# Adjustment of biaxial strain in the (001) plane toward a set maximum atomic spin moment for Fe4CoPt3 (I4/mmm)

The target was a maximum atomic spin moment of 3.20 μB for Fe4CoPt3 (I4/mmm), within 0.01 μB, reached by varying the biaxial strain in the (001) plane. The calculations used r2SCAN in VASP 6.6.1. All structures were taken from prior relaxations with PBE. Runs were possible only at -1.2, 0, +1.2 and +2.4 %.

The search started at 0 %, which gave 3.17 μB.

One run below the target left the direction open, so the next was made at +1.2 %. It gave 3.20 μB.

The result fell inside the tolerance, so no further runs were made. The search took two runs.